The aim is to find the strain along [010] under uniaxial stress at which the volume per atom of GaInO3 (Cm) reaches 12.01 Å³, to within 0.01 Å³. This is determined from calculations with PBEsol in the unnamed plane-wave code. Results can only be obtained for -2, -1, 0, +1 and +2 %.

At +2 %, the first calculation gives 12.07 Å³. At this stage the result is too high. It is known that stretching a crystal usually gives it more volume, so the search moved to +1 %, which gave 12.01 Å³. This meets the target within the tolerance, so the search is complete after two runs.